This entry tracks a search over biaxial strain in the (0001) plane for BiTeCl (P6_3mc). The target is a band gap of 1.036 eV within 0.010 eV, and each run uses PBE+D3(BJ) in VASP. Available settings for the runs: -1, 0, +1 and +2 %, and no others.

First run at 0 %: 1.192 eV. The value lies above the target. Since one run cannot tell which direction helps, a second is made at +2 %, with 1.039 eV. That is within tolerance, so the search stops here.